Determination of the share of In replaced by Sc at which GaInO3 (P6_3/mmc) attains a prescribed mean nearest-neighbour distance

The share of In replaced by Sc at which the mean nearest-neighbour distance of GaInO3 (P6_3/mmc) reaches 1.988 Å, within 0.001 Å, is determined from calculations with HSE06 in the unnamed plane-wave code. Runs are possible at 0, 25, 50, 75 and 100 % only, and no other settings were considered.

The search is started at 75 %, which yields 1.971 Å. As the value is too low and one run gives no indication of the direction to take, the calculation is repeated at 50 %, yielding 1.976 Å. The target has not yet been reached in the direction taken, and the search is continued at 25 %, where 1.982 Å is obtained. The previous step went in the right direction but not far enough. The next calculation is therefore performed further on, at 0 %, and gives 1.987 Å. This is within the tolerance of the target, 1.988 Å, and the search was ended after four runs.